Calculations with HSE06 in VASP are used to track down the strain along [100] under uniaxial stress at which the minimum direct gap of TiGeO4 (Pmmm) comes to 3.06 eV, allowing a margin of 0.01 eV. Before these calculations, the crystal structures had been relaxed with a different method, PBE. Because runs can only be performed at -2, -1, 0, +1 and +2 %, the question comes down to choosing among these settings.

A first calculation at 0 % yields 2.97 eV. The result lies below the target. To find out which way to go, a second run is made at -2 %, and it gives 3.08 eV.

Since the results at -2 % and 0 % bracket the target, the search moves to -1 %, in between them, and obtains 3.03 eV. In the end no setting hits the mark. The neighbouring settings -2 % and -1 % give results that bracket the target of 3.06 eV, yet neither falls within the tolerance. The closer of the two is -2 %, at 3.08 eV, and a straight line between the two results would reach the target at roughly -1.6 %.